The question is at which pressure the volume per atom of HfSn2Pb3O9 (P4/mmm) reaches 13.7 Å³, within 0.1 Å³. Calculations with PBE in VASP are used to answer it. Only the settings 0, 2.5, 5 and 10 GPa were available for the calculations.

The first run, at 0 GPa, gave 14.1 Å³.

The present result is too high, and because pressure lowers the volume per atom, the appropriate side of the range is clear. The next run, at 5 GPa, returned 13.7 Å³.

The result agrees with the target of 13.7 Å³ within the tolerance, so no further runs are needed. The search took two runs.